We had 15 crystals that contain chlorine and wanted one with a band gap of 2.993 eV, give or take 0.200 eV. Each candidate took its own revTPSS calculation in VASP, one after the other. All the crystal structures had been relaxed beforehand with PBE, and those were the structures the calculations used. We already had the mean atomic mass for each candidate, as the table below shows.

```
candidate    structure  mean atomic mass (u)
SnPbCl4         Pmn2_1                  78.0
GeSnPb2Cl8          Pm                  74.1
LaClO           P4/nmm                  63.5
LiAgBrCl        P4/mmm                  57.5
Cs2HgPdCl6      I4/mmm                  78.6
BaHfGeCl           R3m                 106.0
Li2Au3Cl6         C2/m                  74.3
Cs2HgPdI5Cl       Fmm2                 124.3
NaBiCl2F2         P4mm                  56.8
RbLaCl4           R-3m                  61.0
LuY2ClO4        P4/mmm                  56.5
CsLaCl4           R-3m                  68.9
BaSrCl2F2         Imma                  55.6
BaHfCCl            R3m                  90.8
BaHfSiCl           R3m                  94.8
```

We relied on a trend from earlier results for crystals that contain chlorine: a higher mean atomic mass mostly came with a smaller band gap. First up was CsLaCl4. Its band gap was 4.370 eV. That was too high, so the next crystal had a higher mean atomic mass. It was Cs2HgPdCl6, with 78.6 u, and it gave 1.352 eV. From the last two results, a straight line gave about 73.3 u as the mean atomic mass to aim for. Among the remaining crystals GeSnPb2Cl8 was closest, at 74.1 u, and it gave 2.976 eV. That matched the target of 2.993 eV, and the search ended after three runs.